The task is to find, among 15 crystals of three elements, a crystal whose formation energy is -2.92 eV/atom to within 0.10 eV/atom. Candidates are computed one by one with MACE-MPA-0+D3(BJ) in MACE.

The table below gives the known mean atomic mass of each candidate.

| candidate | mean atomic mass (u) |
|---|---|
| AlAgSe2 (I-42d) | 73.20 |
| Sc2Te2Se (R3m) | 84.82 |
| MgSiO3 (Ibam) | 20.08 |
| Si2GeO6 (C222) | 24.98 |
| Al2SnO5 (Pnma) | 31.58 |
| NaSbO3 (R3c) | 38.55 |
| Zn2TeSe (P3m1) | 84.33 |
| Ga2SbAs (Pmc2_1) | 84.03 |
| CuInS2 (I-42d) | 60.62 |
| Y2Te2S (R-3m) | 93.01 |
| La3NbO7 (Pnma) | 56.51 |
| Zn2SeS (I-42m) | 60.45 |
| Si3GeO8 (Immm) | 23.74 |
| Ce3HfO8 (C2/m) | 60.57 |
| BaSiN2 (P3m1) | 48.36 |

Earlier results for crystals of three elements show that those with a higher mean atomic mass mostly have a higher formation energy. This guides the choice of the next candidate. For the first candidate, NaSbO3, the calculation gives -1.82 eV/atom. Too high. The next candidate, MgSiO3, has a lower mean atomic mass (20.08 u) and gives -2.97 eV/atom. The search is therefore over: this crystal meets the requirement.